Which of 15 crystals of space group Pm reaches a density of 2.138 g/cm³, within 0.400 g/cm³? We answer by computing candidates in turn with PBEsol in Quantum ESPRESSO. The mean atomic mass is already known for every candidate, as listed below.

```
candidate	mean atomic mass (u)
Ge2SnN4	46
Si2GeN4	26
Al3GaSbAs2P	57
CoNi3SiGe3	60
Al3In5Sb6AsP	93
ZrHfSi3GeN8	38
ZnHgS2O8	38
Ta3NbC2	110
In2AgAu2Pd5	126
Mg2ZnCdTe4	92
Al2GaBN4	24
ZrHfTiNbO8	45
NbMoCN	54
KNaH2O2	16
YSc4InN6	39
```

In earlier results for crystals of space group Pm, a higher mean atomic mass usually accompanies a higher density. Candidates are chosen with this in mind.

We compute Ta3NbC2 first and obtain 13.360 g/cm³.

Since the value is above the target, we try KNaH2O2, with a lower mean atomic mass of 16 u. This gives 2.047 g/cm³.

This lies within the tolerance, so this crystal is the one looked for.